Among 14 crystals that contain magnesium, one is to be found whose formation energy equals -3.00 eV/atom within a tolerance of 0.10 eV/atom. The candidates are calculated one after another, with PBE in VASP.

The table below lists the mean nearest-neighbour distance of the candidates, taken from earlier calculations.

```
candidate,structure,mean nearest-neighbour distance (Å)
LiLaMgP2,Pmmm,2.6224
Mg2SiSnP4,C2,2.3833
MgCoO2,Pmmm,2.1027
CaMg2As2,P-3m1,2.7482
Mg6ZnO7,R-3m,2.1252
LiMg2,R32,3.0981
Mg2ZnCdTe4,Cm,2.7559
Mg3W2,Fmmm,2.7656
BaSrCaMgSi2O8,P3m1,1.8529
MgCd5S6,Cm,2.5246
Mg3Ag,Immm,2.8632
MgZn2CdS4,P-42m,2.4079
Mg2B2O5,P-1,1.5150
Mg2Co,CdI2 type,2.6536
```

The selection is guided by earlier results for crystals that contain magnesium, in which a larger mean nearest-neighbour distance mostly accompanies a higher formation energy.

The first candidate is LiMg2, and its formation energy is found to be -0.03 eV/atom. Since the result exceeds the target, the next candidate should have a smaller mean nearest-neighbour distance. BaSrCaMgSi2O8 is chosen (1.8529 Å), and -2.98 eV/atom is obtained. Since the target of -3.00 eV/atom is met within the tolerance, this crystal is taken as the answer.